Locating a crystal with a given mean nearest-neighbour distance among crystals of two elements

The task is to find, among 10 crystals of two elements, a crystal whose mean nearest-neighbour distance is 2.40 Å to within 0.03 Å. Candidates are computed one by one with PW91 in VASP 6.6.1.

The candidates and their known mean atomic masses are as follows.

\begin{tabular}{lrr}
\hline
candidate & structure & mean atomic mass (u) \\
\hline
SiGe & Pmma & 50 \\
Co3Pd & P4/mmm & 71 \\
GePb7 & P-43m & 190 \\
MgF2 & fluorite & 21 \\
CaC2 & I4/mmm & 21 \\
Si2Sn & P6/mmm & 58 \\
CoPd & WC type & 83 \\
FePt3 & Cu3Au type & 160 \\
ScNb2 & P6\_3/mmc & 77 \\
Si5Sn & R32 & 43 \\
\hline
\end{tabular}

The choice is guided by what earlier results show for crystals of two elements, namely that a higher mean atomic mass mostly comes with a larger mean nearest-neighbour distance.

The first candidate is GePb7, with a mean nearest-neighbour distance of 2.92 Å. The result lies above the target. We therefore move to CoPd, with a lower mean atomic mass of 83 u, and obtain 2.64 Å. To bring the value down, we pick SiGe, whose mean atomic mass of 50 u is lower. This yields 2.41 Å. This result is within the tolerance of the target value, so the search stops, having needed three runs.